**Which of the crystals of three elements has the wanted effective hole mass**

We look for an effective hole mass of 0.937 mₑ, within 0.100 mₑ, among 11 crystals of three elements. The candidates are calculated one after the other with PBE, run in Quantum ESPRESSO. We start from values found in earlier calculations. The following table gives the band gap for each candidate.

```
candidate  structure  band gap (eV)
Na2BrCl       P4/mmm          4.445
AlGa7N8           Cm          2.018
Ga2AsP          P3m1          0.701
MgPb2F6        P-3m1          4.587
BaCO3           Pnma          4.368
NaTlI2        P4/mmm          2.189
CaPdBr6          R-3          0.714
AlB5P6            Cm          0.986
NbAsO4          Cmcm          1.432
NbNO          I4_1md          1.143
BaSr3O4        Pm-3m          2.570
```

We can make use of earlier results for crystals of three elements. In those, the band gap and the effective hole mass mostly rise together, so a larger band gap points to a larger effective hole mass.

First in line is BaCO3. The calculated effective hole mass is 2.306 mₑ. We are above the target, so the next crystal should have a smaller band gap. BaSr3O4 fits, with 2.570 eV, and gives 0.893 mₑ. We are now within the tolerance, so this is the crystal the search was meant to find.